We ask at which strain along [0001] under uniaxial stress the minimum direct gap of Zn8SeS7 (P3m1) reaches 1.43 eV, within 0.01 eV, and answer this with calculations using LDA in Quantum ESPRESSO. We restrict the runs to 0, +1, +2 and +3 %, and no intermediate settings are computed.

We begin at +3 % and obtain 1.35 eV. Because the opening run already sits at the end of the range and falls short of the target, the search can only continue in one direction. The next run uses +1 % and yields 1.51 eV. A linear estimate places the target at about +2.0 %. Taking the nearest available setting, +2 %, we obtain 1.43 eV. With this result inside the tolerance, the search concludes.